Using VASP with PBEsol, we search for the strain along [100] under uniaxial stress that gives Be2SeS (I-42d) a minimum direct gap of 2.58 eV, accepting any result within 0.01 eV of this value. Runs are available at -0.8, 0, +0.8 and +1.6 % and at no other setting.

A first calculation at 0 % gives a value of 2.61 eV. The first value is above the target, and to learn which direction to take, we perform a second run at +0.8 %, where the result is 2.57 eV. The target of 2.58 eV is thus met within the tolerance, which concludes the search.